The task is to find the strain along [100] under uniaxial stress that puts the density of Fe3CoNi4Pt4 (Pmm2) at 13.22 g/cm³, with a tolerance of 0.01 g/cm³. We calculate with PBE, using VASP. The available settings are -1, 0, +1 and +2 %. There are no runs at any other setting.

At 0 %, the result is 13.29 g/cm³. Current value: too high. The physics says that stretching a crystal usually lowers its density, so the next setting is +1 %, and it yields 13.25 g/cm³. On a straight line through the last two results, the target sits at about +1.8 %. At +2 %, the nearest setting, we get 13.22 g/cm³. This lies within the tolerance of the target, and the search is done.